### Search across crystals of space group R-3m for a given band gap

Target: a band gap of 0.5 eV, within 0.1 eV, among 10 crystals of space group R-3m. Candidates are calculated sequentially with r2SCAN in VASP 6.6.1. Structural relaxation was carried out separately, using PBE+D3(BJ), before the properties were calculated. The mean atomic mass of each candidate is already known and is listed below.

| candidate | mean atomic mass (u) |
|---|---|
| NiCl2 | 43.20 |
| ZrCl | 63.34 |
| Sc2Te3 | 94.54 |
| Ta2W2O11 | 60.37 |
| HgBiO2 | 110.39 |
| Bi2TeSe2 | 140.70 |
| CaCl2 | 36.99 |
| Y2Se3 | 82.95 |
| Hf3Te4 | 149.41 |
| MgIn2Se4 | 81.40 |

Among crystals of space group R-3m, a higher mean atomic mass has mostly gone with a smaller band gap in earlier results. The search uses this to decide which candidate to try.

1. The first candidate is Y2Se3, with a calculated band gap of 1.9 eV.
2. Since the value is too high, HgBiO2 is tried next because of its higher mean atomic mass of 110.39 u. Its result is 0.0 eV.
3. The last two results, joined by a straight line, indicate a mean atomic mass of around 103.17 u. The closest candidate still available is Sc2Te3 (94.54 u). Its result is 0.5 eV.

This is the crystal the search was looking for, so it ends here.